# Search over pressure for a chosen volume per atom of YScAlN3 (P2/c)

For YScAlN3 (P2/c), the pressure giving a volume per atom of 10.82 Å³, to within 0.04 Å³, was sought through a series of calculations with PBEsol in VASP. Calculations could be carried out only at 0, 5, 10 and 15 GPa.

At 5 GPa, the starting point, the result was 11.05 Å³. The value so far was too high. Since pressure lowers the volume per atom, the next run used 10 GPa, which gave 10.81 Å³. The result lay within the tolerance around the target of 10.82 Å³, so no further run was made. By interpolation between the runs, a result of exactly 10.82 Å³ would correspond to about 9.79 GPa.